Which of the crystals of space group C2/m has the formation energy we want

Finding which of the 12 crystals of space group C2/m has a formation energy of 0.380 eV/atom, within 0.060 eV/atom, meant calculating the candidates one after the other, which I did with PBEsol in the unnamed plane-wave code. The following table gives the volume per atom of all the candidates, as found in earlier calculations.

| candidate | volume per atom (Å³) |
|---|---|
| Y3Sc2InN6 | 13.04 |
| In2Au3Sn | 20.82 |
| GeSe4C | 26.39 |
| TiWGe | 15.93 |
| Mn2CrSe3 | 17.03 |
| Mg6TeSe5 | 21.16 |
| YSc8Ga2BiN12 | 11.65 |
| ZrTi2VN4 | 9.79 |
| HfNb2N3 | 10.82 |
| Ge3Sn | 25.69 |
| Ag2Au3Sn | 17.91 |
| MgAl5 | 17.07 |

Since earlier results for crystals of space group C2/m show that a larger volume per atom mostly comes with a higher formation energy, I let this guide the choice.

My first choice was HfNb2N3, and its formation energy turned out to be -1.417 eV/atom. Being too low, the result pointed to a crystal with a larger volume per atom. That was Ge3Sn, at 25.69 Å³, with a result of 0.073 eV/atom. Since the result was below the target, I moved to GeSe4C, with a larger volume per atom of 26.39 Å³, and got 0.381 eV/atom. That makes this crystal the one being looked for, and the search stops here.